Exercise: at which biaxial strain in its plane does the minimum direct gap of MoSeS (single layer) reach 1.490 eV, within 0.020 eV? We answer this with calculations using PBEsol in FLEUR MaX-R8.1. The atomic positions and cells had already been relaxed with r2SCAN. Calculations are available only at 0, +1, +2 and +3 %.

We start at 0 %. The result is 1.555 eV. The first run used a setting at one end of the range, and its value is too high. Only settings on one side remain. The next run uses +1 %. It gives 1.452 eV. The answer is that no available setting works. The target 1.490 eV lies between the results of the neighbours 0 % and +1 %, and both are outside the tolerance. The closest is +1 %, giving 1.452 eV. A straight line through the two results reaches the target near +0.6 %.